This entry seeks the strain along [100] under uniaxial stress at which SnSiO4 (P2_1/c) has a volume per atom of 9.890 Å³. A deviation of 0.007 Å³ is accepted. The runs use TPSS in VASP 6.6.1. The permitted settings are -1, 0, +1 and +2 %. Runs at other settings are not possible.

The search starts at 0 %. The value there is 9.938 Å³. It is known that stretching a crystal usually gives it more volume. The value reached so far is too high. The next run therefore uses -1 %. Its result is 9.890 Å³. This lies within the tolerance, and the search ends.